The question is which of 12 crystals of space group Cm reaches a formation energy of 0.159 eV/atom, within 0.030 eV/atom. I compute the candidates one by one with PBE in VASP 6.6.1.

I list below the mean nearest-neighbour distance of each candidate, as known from earlier calculations.

| candidate | mean nearest-neighbour distance (Å) |
|---|---|
| GaIn5Sb4AsP | 2.688 |
| HfSiCN | 1.984 |
| Ta3WC2N2 | 2.218 |
| Al3Ga3As2N4 | 2.049 |
| Al5GaP5N | 2.233 |
| Si4SN4O | 1.749 |
| Si2Ge3Sn3 | 2.528 |
| VCoNiRuSi8 | 2.337 |
| YZrHfTi | 3.037 |
| AlGa3Sb4 | 2.691 |
| GaIn3Sb4 | 2.785 |
| AlGa6Sb7 | 2.692 |

My choice was guided by earlier results for crystals of space group Cm. In these, a larger mean nearest-neighbour distance mostly comes with a higher formation energy.

1. I start with HfSiCN, whose formation energy comes out at -0.478 eV/atom.
2. The result is too low. I move to a larger mean nearest-neighbour distance and try GaIn5Sb4AsP (2.688 Å), which gives -0.142 eV/atom.
3. To bring the value up, I pick YZrHfTi, with a larger mean nearest-neighbour distance (3.037 Å), and get 0.132 eV/atom.

With this result, the search is complete. This is the crystal I was after.